The question is which pressure brings the lattice parameter c of ScInN2 (P4/mmm) to 4.593 Å, within 0.005 Å. Each run uses PET-OMat-S in UPET. Available settings for runs: 0, 3, 6 and 12 GPa, and none in between.

The first run, at 3 GPa, gives 4.619 Å. It is known that pressure usually shortens the lattice parameters. With the current value too high, the next setting is 12 GPa, giving 4.547 Å. A linear estimate from the last two runs puts the target near 6.2 GPa. The closest setting, 6 GPa, yields 4.593 Å. This is within tolerance of the target, 4.593 Å, and the search ends after three runs.